The question for this part of the work was which of 11 crystals with the half-Heusler structure that contain arsenic reaches a density of 4.6 g/cm³, within 0.3 g/cm³. We answered it with PBEsol calculations in Quantum ESPRESSO 7.5, one candidate after another. The following table lists the candidates together with their mean atomic mass, known in advance.

| candidate | mean atomic mass (u) |
|---|---|
| TaRuAs | 119 |
| ZrIrAs | 119 |
| ScPdAs | 75 |
| TiIrAs | 105 |
| MgNiAs | 53 |
| LiMgAs | 35 |
| HfIrAs | 149 |
| TiRhAs | 75 |
| NaSrAs | 62 |
| LiZnAs | 49 |
| MnPtAs | 108 |

Earlier results for crystals with the half-Heusler structure that contain arsenic show that those with a higher mean atomic mass mostly also have a higher density, and this was used to guide the choice of candidates.

1. The first candidate was HfIrAs, whose density came out as 13.2 g/cm³.
2. With the value above the target, we moved to MgNiAs, whose mean atomic mass of 53 u is lower, and found 5.6 g/cm³.
3. Following a straight line through the previous two results, we looked for a mean atomic mass near 40 u. The best match left was LiMgAs, with 35 u, and it gave 3.0 g/cm³.
4. Drawing a straight line through the two most recent results points to a mean atomic mass of roughly 46 u. Among the candidates left, LiZnAs lies closest, at 49 u, and its calculation returned 4.8 g/cm³.

The search therefore stopped with this crystal as the one being looked for.